## Target density within crystals of space group P2/m

Target: a density of 3.8 g/cm³, within 0.1 g/cm³, among 14 crystals of space group P2/m. Candidates are run one by one with PBE in VASP. The table gives the known mean atomic mass for every candidate.

| candidate | mean atomic mass (u) |
|---|---|
| Sb5C2 | 90.4 |
| Li4TmGe | 44.9 |
| Nb2PdSe4 | 86.9 |
| Zr3HfS8 | 59.1 |
| SnH | 59.9 |
| Si | 28.1 |
| Sc4BP3 | 35.4 |
| Te | 127.6 |
| TiMoSe4 | 76.6 |
| TiPdSe4 | 78.4 |
| Si2Te3 | 87.8 |
| Sb5P2 | 95.8 |
| Hf3SnSe8 | 107.2 |
| H | 1.0 |

Earlier results for crystals of space group P2/m show that those with a higher mean atomic mass mostly have a higher density. This guides the choice here. SnH is run first and yields 5.3 g/cm³. Too high. Next comes Si, with a lower mean atomic mass of 28.1 u, giving 3.1 g/cm³. A linear estimate gives a mean atomic mass of about 38.2 u. The closest remaining candidate is Sc4BP3, at 35.4 u, with 3.4 g/cm³. The result falls short, so the search moves to a higher mean atomic mass: Li4TmGe (44.9 u) yields 3.8 g/cm³. This is the crystal the search was for, and no further candidate is checked.